Among 10 crystals that contain calcium, one with an elastic constant C13 of 36.97 GPa is sought. The tolerance is 1.00 GPa. Calculations use PBEsol in Quantum ESPRESSO and cover one candidate per run.

For each candidate, the volume per atom was calculated earlier. The table below collects these values.

| candidate | structure | volume per atom (Å³) |
|---|---|---|
| CaZnSbF | P4/nmm | 19.3 |
| CaCd2As2 | P-3m1 | 23.5 |
| CaC2 | I4/mmm | 15.4 |
| Ca2PI | R-3m | 28.5 |
| CaCd2P2 | P-3m1 | 21.7 |
| BaCa2Sb2 | P-3m1 | 37.6 |
| CaLi2SiO4 | I-42m | 10.2 |
| CaAl2C2 | P-3m1 | 12.8 |
| CaSi2 | CdI2 type | 20.8 |
| CaP2C | R-3m | 26.2 |

Earlier results for crystals that contain calcium show a trend. Those with a larger volume per atom mostly have a lower elastic constant C13. This guides the choice of candidates.

The first calculation is for CaCd2P2. The result is 34.15 GPa. Since the value is too low, CaSi2 follows. Its volume per atom of 20.8 Å³ is smaller. The calculation gives 36.63 GPa. CaSi2 gives 36.63 GPa. This is close enough to 36.97 GPa. In total, two runs were made.